**NiRuMo6 (Pm-3): setting the mean nearest-neighbour distance through the choice of strain along [001] under uniaxial stress**

To find the strain along [001] under uniaxial stress at which NiRuMo6 (Pm-3) has a mean nearest-neighbour distance of 2.4855 Å (within 0.0020 Å), I ran a series of PBEsol calculations in VASP. Please keep in mind that only -4.5, -3, -1.5 and 0 % can be computed. Intermediate settings are not accessible.

At 0 %, the calculation gives 2.5118 Å. Because stretching a crystal usually moves its atoms apart, and the current value is too high, the appropriate next step is −1.5 %. The run there gives 2.4991 Å. Drawing a straight line through the two most recent points puts the target near −3.1 %, so the next run is at −3 %, the closest setting available, and it yields 2.4868 Å. This lies within the tolerance, so the search ends here.